This example searches 16 crystals of space group P4/mmm for a volume per atom of 13.122 Å³, within 0.200 Å³. Using VASP 6.6.1 with MS2, we calculate the candidates one by one. The table below gives the known mean atomic mass of each candidate.

| candidate | mean atomic mass (u) |
|---|---|
| AgPt | 151.5 |
| TiTaW2 | 149.1 |
| TiNbRu2 | 85.7 |
| CsKAu2 | 141.5 |
| HfNbCN | 74.4 |
| TiNbCN | 41.7 |
| Sr2HfTiO6 | 49.8 |
| ZrCrN2 | 42.8 |
| HfWCN | 97.1 |
| Sr2HfRuO6 | 55.1 |
| SrHf2SnO6 | 65.9 |
| TiRu2Mo | 86.5 |
| ZrNbCN | 52.5 |
| Hf2TiPb3O9 | 78.0 |
| SrHf2PbO6 | 74.8 |
| ZrMoN2 | 53.8 |

Since earlier results for crystals of space group P4/mmm show that a higher mean atomic mass mostly goes with a larger volume per atom, we can use the mean atomic mass to guide the choice.

Our first choice is AgPt, and its volume per atom turns out to be 15.720 Å³. This is above the target. A lower mean atomic mass should help. CsKAu2 has a mean atomic mass of 141.5 u, and its result is 34.778 Å³. Here the result for CsKAu2 went the wrong way, against what the rule of thumb suggests. The mean atomic mass is therefore not all that counts. We continue with the search. As the value exceeded the target, the next candidate was TiNbCN, whose mean atomic mass was lower at 41.7 u. The result was 10.507 Å³. Joining the last two results with a straight line points to a mean atomic mass near 52.5 u. The closest remaining candidate is ZrNbCN, at 52.5 u, which yields 11.770 Å³. A straight line through the last two results puts the target at a mean atomic mass of about 64.1 u. Of the remaining candidates, SrHf2SnO6 comes nearest, with 65.9 u, and gives 13.763 Å³. A linear estimate from the two most recent results suggests a mean atomic mass of roughly 61.6 u. The closest candidate left is Sr2HfRuO6, at 55.1 u, which yields 12.946 Å³. With this result the search ends: this crystal is the one that was looked for.